# Tuning the density of RbTiCuN2 (P-4m2) by strain along [100] under uniaxial stress

Search for the strain along [100] under uniaxial stress that brings the density of RbTiCuN2 (P-4m2) to 4.53 g/cm³, within 0.01 g/cm³, using r2SCAN calculations in VASP. Possible settings for the runs: -3, -1.5, 0, +1.5 and +3 % only.

At 0 % the result is 4.46 g/cm³. As the value is too low and stretching a crystal usually lowers its density, the search moves to -1.5 %. This gives 4.50 g/cm³. The last two runs, joined by a straight line, meet the target at roughly -2.6 %. Using -3 %, the nearest available, gives 4.53 g/cm³. Inside the tolerance, so search finished. Total: three runs.